Search over strain along [1-100] under uniaxial stress for a given mean nearest-neighbour distance in Ga2InAs2P (P3m1)

The aim is to find the strain along [1-100] under uniaxial stress at which the mean nearest-neighbour distance of Ga2InAs2P (P3m1) comes to 2.4550 Å, within 0.0009 Å, using PBE calculations in the unnamed code. The accessible settings are limited to -3.6, -2.4, -1.2 and 0 %, and no intermediate values can be run.

Starting at −2.4 %, the result is 2.4607 Å.

Because stretching a crystal usually moves its atoms apart, a value that is too high indicates which side to search next. The choice is −3.6 %, giving 2.4548 Å.

Here the result falls within the tolerance, which concludes the search.

Between the runs, interpolation puts the point of exactly 2.4550 Å at about −3.56 %.